# On the strain along [001] under uniaxial stress required for a chosen density in PdPtSi2 (Pmc2_1)

At which strain along [001] under uniaxial stress does the density of PdPtSi2 (Pmc2_1) come to 9.97 g/cm³, within 0.01 g/cm³? This question is addressed by PET-MAD-S 1.6 calculations performed with UPET. The search is restricted to the discrete settings -2, -1, 0, +1 and +2 %.

Starting at 0 %, we obtain 9.94 g/cm³.

The result to date is too low. It is established that stretching a crystal usually lowers its density, so the search continues with −2 %, for which a value of 10.00 g/cm³ is obtained.

A linear estimate from the two latest runs gives approximately −1.0 %. Running at the nearest available setting, −1 %, yields 9.97 g/cm³.

Agreement with 9.97 g/cm³ is thus achieved within the tolerance, concluding the search after three runs.

All calculations are summarised in the following table, in chronological order.

```
strain (%),density (g/cm³)
0,9.94
-2,10.00
-1,9.97
```